Zr2HfTiO8 (C222): setting the lattice parameter a through the choice of share of O replaced by S

The aim was a lattice parameter a of 6.9513 Å for Zr2HfTiO8 (C222), to within 0.0300 Å, by adjusting the share of O replaced by S. The calculations used HSE06 in VASP. No settings other than 0, 25, 75 and 100 % can be used for the runs.

At 25 %, the calculation gives 6.3217 Å. The value is below the target. Since one point does not indicate the direction, I tried 0 % next, which gave 5.5543 Å. That moved away from the target. Going in the opposite direction, to 100 %, gave 7.0402 Å. The results at 25 % and 100 % are on either side of the target. A run at 75 %, in between, gave 6.9721 Å. This agrees with 6.9513 Å within the tolerance, so no further runs are needed.